Which of 10 crystals of space group Pm that contain nitrogen has a band gap of 1.508 eV, within 0.100 eV? We compute the band gap one candidate at a time with LDA in VASP. These calculations use structures relaxed with PBEsol. The known mean atomic mass of each candidate:

```
candidate,mean atomic mass (u)
ZrSi2Ge3N8,34
ZrSi2N4,29
TiSi2Ge3N8,31
Al2Ga4Sb2PN3,54
AlGa3As3N,59
Si2GeN4,26
Ta2NbCN2,82
Ge5SnN8,42
RbYCdN2,63
HfSi2Ge3N8,40
```

Following earlier results for crystals of space group Pm that contain nitrogen, in which a higher mean atomic mass mostly came with a smaller band gap, the choice is made accordingly. The search begins with HfSi2Ge3N8, at 2.400 eV. Since the value is too high, we pick AlGa3As3N with its higher mean atomic mass (59 u) and obtain 0.000 eV. From a straight line through the last two points, the mean atomic mass should be near 47 u. We choose Ge5SnN8, with 42 u, and obtain 1.557 eV. That is within tolerance. This crystal is the one looked for, and the search ends.